**Picking a crystal by its maximum zone-centre phonon frequency without LO shift among crystals of space group C2/m that contain silver**

Here's the question. We have 11 crystals of space group C2/m that contain silver. Which one has a maximum zone-centre phonon frequency without LO shift of 265.48 cm⁻¹, within 10.00 cm⁻¹? We calculate the maximum zone-centre phonon frequency without LO shift with PET-OMat-S in UPET 0.3.1, one candidate at a time. What we know going in is the mean atomic mass of every candidate:

```
candidate,mean atomic mass (u)
ZrAg2PbS4,80
Ni2AgAu,106
Ag2GePbS4,78
AgHgPd2,130
In2Ag3Bi2,139
Al3Cu3Ag2,61
Ni2Ag3,88
NaAgO2,41
Ag2SnPbS4,84
Ni5Ag2,73
LiNiAgTe2,86
```

Earlier results on crystals of space group C2/m that contain silver tell us something. Mean atomic masses and maximum zone-centre phonon frequencies without LO shift mostly move in opposite directions there. A higher mean atomic mass points to a lower maximum zone-centre phonon frequency without LO shift. That guides the search.

The first run is Al3Cu3Ag2, and it gives 308.55 cm⁻¹. Above target. Next is Ni5Ag2, whose mean atomic mass is higher, at 73 u. We get 258.53 cm⁻¹. That is within the tolerance of the target. So we have found it, after two runs.